Search over thickness of a hydrogen-capped film with (10-10) faces for the wanted ionisation energy of SiC (wurtzite)

This part of the work searches over thickness of a hydrogen-capped film with (10-10) faces for SiC (wurtzite) until its ionisation energy matches 4.96 eV to within 0.01 eV, using PBEsol calculations in GPAW. We can carry out the calculations at 5.3, 8, 10.7 and 13.3 Å, and at no other settings.

At 13.3 Å, the starting point, the result is 4.92 eV. A value that is too low from the very end of the range narrows things down to one side. Our next run therefore used 10.7 Å, and it returned 4.93 eV. The value moved toward the target but fell short, so the next run is further along, at 8 Å, giving 4.96 eV. This meets the target of 4.96 eV within the tolerance, and the search is finished.